# Selecting from crystals that contain molybdenum by volume per atom

Which of 12 crystals that contain molybdenum has a volume per atom of 20.9 Å³, within 0.4 Å³? We calculate the volume per atom one candidate at a time with PBE in VASP 6.6.1.

For guidance, the mean atomic mass of each candidate is listed:

```
candidate,mean atomic mass (u)
TaGaMo3 (P6_3/mmc),108
TiMoSi6 (R3m),39
MoAs3 (Cu3Au type),80
MoSe3 (P4/mmm),83
TiMoGe4 (F222),72
Ti4Mo (I4/m),57
HfMoTe5 (P4/mmm),130
MoSi3 (Fm-3m),45
TbMo (Cmmm),127
GaMo (P-43m),83
NbMo3Te2 (P6/mmm),106
MoSb2 (fluorite),113
```

The choice is guided by earlier results for crystals that contain molybdenum: those with a higher mean atomic mass mostly have a larger volume per atom. TiMoGe4 is tried first, with a volume per atom of 15.8 Å³. To raise the result, the next candidate has a higher mean atomic mass: TaGaMo3 at 108 u, yielding 18.4 Å³. This is too low, so a crystal with a higher mean atomic mass follows: TbMo (127 u), giving 21.0 Å³. This crystal is the one sought, and the search ends.